Biaxial strain in the (0001) plane as a control on the strain normal to the plane of AlAgS2 (P3m1)

We search for the biaxial strain in the (0001) plane that brings the strain normal to the plane of AlAgS2 (P3m1) to -1.29 % within 0.20 %, using WC in ABINIT. Runs are available at -3, -1.5, +1.5 and +3 % and at no other setting.

The search begins at -1.5 %, which gives 0.88 %. It is known that a crystal that is stretched in a plane usually gets thinner across it. As the present result is too high, the search continues with +1.5 % and finds -0.89 %. The last step goes the right way but not far enough, so we continue to +3 %. It gives -1.80 %. Between +1.5 % and +3 %, two adjacent settings, the result passes through -1.29 %. Neither setting comes within the tolerance, and the search ends here. +1.5 % lies closest with -0.89 %. A straight line through both results meets the target at about +2.2 %.

The table below lists every run described above, in the order we carry them out.

| strain (%) | normal strain (%) |
|---|---|
| -1.5 | 0.88 |
| 1.5 | -0.89 |
| 3 | -1.80 |